## Density of MnNi2Ge (Heusler) and the pressure required for a given value

The task is to find the pressure at which MnNi2Ge (Heusler) has a density of 8.79 g/cm³, to within 0.02 g/cm³. The answer is sought through PBE calculations in VASP 6.6.1. Calculations are available at the following settings only: 0, 2.5, 5, 7.5 and 10 GPa.

Starting at 0 GPa, one obtains 8.31 g/cm³. The value so far is too low. Since pressure raises the density, the next setting is 2.5 GPa, which gives 8.43 g/cm³. The straight line through the two most recent results meets the target at about 10.0 GPa. The nearest possible setting is 10 GPa, and it gives 8.78 g/cm³. This falls within the tolerance of the target, so the search ends.